We look for a crystal among 9 crystals that contain molybdenum with a formation energy of −0.4417 eV/atom. A result within 0.0400 eV/atom counts. Each candidate is calculated on its own with r2SCAN in the unnamed code. Below is the mean nearest-neighbour distance of each candidate. These numbers are from earlier calculations.

| candidate | structure | mean nearest-neighbour distance (Å) |
|---|---|---|
| TaMo2N3 | P-6m2 | 2.1816 |
| NiMo3 | Pm-3n | 2.5000 |
| RuMo2 | I4/mmm | 2.6684 |
| Al6WMo | P4/mmm | 2.6821 |
| NbMoAs4 | P2/m | 2.5811 |
| Ni6MoSi6 | P6/mmm | 2.3564 |
| AgMo | P2_1/m | 2.6449 |
| HfTi2MoN4 | P4mm | 2.1048 |
| Ti2MoSi6 | C222 | 2.5357 |

I used a trend from earlier results for crystals that contain molybdenum. In these, a larger mean nearest-neighbour distance mostly comes with a higher formation energy.

The first candidate is HfTi2MoN4. Its formation energy comes out as −1.4759 eV/atom. That value is too low. We move to a larger mean nearest-neighbour distance and take NiMo3, whose mean nearest-neighbour distance is 2.5000 Å. The result is 0.0647 eV/atom. We draw a straight line through the last two results. It meets the target at a mean nearest-neighbour distance of about 2.3701 Å. The nearest remaining crystal is Ni6MoSi6 (2.3564 Å). Its result is −0.4497 eV/atom. This is within the tolerance. So this crystal is the one, found after three runs.